Search among crystals of space group P-6m2 that contain nitrogen for a specified formation energy

This section searches 12 crystals of space group P-6m2 that contain nitrogen for one with a formation energy of −0.54 eV/atom within 0.09 eV/atom. Each candidate's formation energy is calculated in turn with LDA, using Quantum ESPRESSO.

The mean nearest-neighbour distance of each candidate is known from earlier calculations and is listed below.

```
candidate  mean nearest-neighbour distance (Å)
GaAlN2                                   1.892
AlBSbN                                   1.983
ZrNbN2                                   2.202
VCr2N3                                   1.994
AlB3N4                                   1.552
B2AsN                                    1.747
TaW2N3                                   2.177
W2MoN3                                   2.150
HfMoN2                                   2.165
Zr5Hf3N8                                 2.247
AlBPN                                    1.814
ZrTiN2                                   2.160
```

Earlier results for crystals of space group P-6m2 that contain nitrogen show that those with a larger mean nearest-neighbour distance mostly have a lower formation energy, and this guides the choice of candidates.

1. A first calculation, for B2AsN, returns 0.63 eV/atom.
2. This is too high, so a crystal with a larger mean nearest-neighbour distance comes next: VCr2N3, whose mean nearest-neighbour distance is 1.994 Å. It gives −1.17 eV/atom.
3. Linear estimate from the last two results: mean nearest-neighbour distance about 1.908 Å. Closest remaining candidate: GaAlN2, at 1.892 Å. Result: −1.10 eV/atom.
4. The value falls short of the target, so the next candidate should have a smaller mean nearest-neighbour distance. AlBPN, at 1.814 Å, gives −0.59 eV/atom.

This meets the target of −0.54 eV/atom to within tolerance, and the search among the crystals ends.